Choosing the biaxial strain in the (0001) plane that gives ZnS (P6_3mc) its target in-plane stress

The in-plane stress of ZnS (P6_3mc) is to be brought to -1.4 GPa, within 0.3 GPa, by choosing the biaxial strain in the (0001) plane. Each run is an r2SCAN calculation in VASP. The available settings are -1.6, -0.8, +0.8 and +1.6 %. Runs cannot be performed anywhere else.

Starting at +0.8 %, the calculation gives 1.3 GPa. At present the value is too high. It is known that more stretching needs more tensile stress, so the search moves to -1.6 %. This gives -2.7 GPa. Linearly, the target would lie at about -0.82 %. The closest setting available is -0.8 %. It gives -1.3 GPa. This falls within the tolerance, which ends the search.